# Target density of Ga2Au (antifluorite): scan over biaxial strain in the (001) plane

At which biaxial strain in the (001) plane does the density of Ga2Au (antifluorite) come to 9.33 g/cm³, within 0.01 g/cm³? Runs with PET-OMat-S in UPET were made to find out. The set of settings was fixed in advance at -1.5, 0, +1.5 and +3 %, so runs could be made at these values only.

A first run at 0 % gave 9.39 g/cm³. The value so far was too high. Since stretching a crystal usually lowers its density, the next run used +3 %, which gave 9.29 g/cm³. A straight line through the last two runs reached the target at about +1.8 %. The nearest setting available, +1.5 %, gave 9.35 g/cm³. Neither +1.5 % nor +3 %, adjacent among the available settings, gave a result within the tolerance, although 9.33 g/cm³ lay between their results. Interpolating linearly between the two suggested about +2.0 %. The better result came from +1.5 %, with 9.35 g/cm³.